A wanted maximum atomic spin moment among films that contain nickel

Which of these 15 films that contain nickel has a maximum atomic spin moment of 1.933 μB, within 0.100 μB? I calculate the maximum atomic spin moment one candidate at a time, with PBE in SIESTA. The geometries come from an earlier PBEsol relaxation.

The density of states near the Fermi level of every candidate is already known from earlier calculations. I list them here.

| candidate | crystal structure | film | DOS within 0.2 eV of the Fermi level (states/eV per atom) |
|---|---|---|---|
| Co2NiCu(100) | I4/mmm | 6.9 Å | 1.31 |
| Ni3PdPt2(100) | – | 8 Å, Pt at the surface | 1.46 |
| CoNiPdPt(110) | P4mm | 7.5 Å | 1.32 |
| FeNi2Pd2Pt(100) | C2 | 8.7 Å | 1.11 |
| Ni2Cu(100) | I4/mmm | 4.9 Å | 1.57 |
| Ni3Au2(10-11) | R-3m | 9.4 Å | 1.37 |
| MnCoNiPt(110) | Pmm2 | 8.5 Å | 1.03 |
| MnGaNi2(100) | I4/mmm | 7.5 Å | 0.74 |
| Co2Ni2Pt(11-20) | R3m | 7.7 Å | 1.31 |
| Fe2CoNiB2(110) | Fmm2 | 3.6 Å | 0.81 |
| NiPt(11-20) | R-3m | 9.4 Å | 1.53 |
| Fe5Ni(010) | Cmmm | 7.8 Å | 0.97 |
| MnNiSb2(11-20) | – | 8 Å, Ni at the surface | 0.74 |
| Fe2Ni(10-11) | CdI2 type | 7.9 Å | 1.09 |
| Ni3Pd2(001) | – | 9 Å, Pd at the surface | 1.49 |

Among films that contain nickel, a higher density of states near the Fermi level has mostly gone with a smaller maximum atomic spin moment in earlier results. This guides my choice.

First candidate: MnCoNiPt(110). Result: 3.787 μB.

Too high. Moving to a higher density of states near the Fermi level, the next choice is Ni3Pd2(001) (1.49 states/eV per atom), which yields 0.760 μB.

That is below the target. Next is FeNi2Pd2Pt(100), with a lower density of states near the Fermi level of 1.11 states/eV per atom. Result: 3.172 μB.

The result is above the target, so the next pick has a higher density of states near the Fermi level. That is Ni3PdPt2(100), with 1.46 states/eV per atom, and it gives 0.803 μB.

Too low a result was obtained, and the next candidate, Co2NiCu(100), was picked for its lower density of states near the Fermi level of 1.31 states/eV per atom. Its result is 1.875 μB.

This crystal fits, which ends the search.